At which pressure does the basal-plane lattice thermal conductivity at 300 K of BN (wurtzite) reach 839.40 W/(m K), within 6.00 W/(m K)? We answer this with calculations using PBEsol in VASP. The available settings are 0, 3, 6 and 9 GPa. Values between them cannot be run.

We start at 0 GPa. The result is 728.61 W/(m K). The result of the first run, made at the edge of the range of settings, was below the target. This leaves settings on one side only. Of these, 3 GPa is run next, with the result 765.38 W/(m K). A straight line through the last two runs reaches the target at about 9.0 GPa. The nearest available setting is 9 GPa, and it gives 839.18 W/(m K). This lies within the tolerance around the target, and the search is complete after three runs.

For reference, the runs described so far are given below in the order of calculation.

```json
[
  {"pressure (GPa)": 0, "basal-plane lattice thermal conductivity at 300 K (W/(m K))": 728.61},
  {"pressure (GPa)": 3, "basal-plane lattice thermal conductivity at 300 K (W/(m K))": 765.38},
  {"pressure (GPa)": 9, "basal-plane lattice thermal conductivity at 300 K (W/(m K))": 839.18}
]
```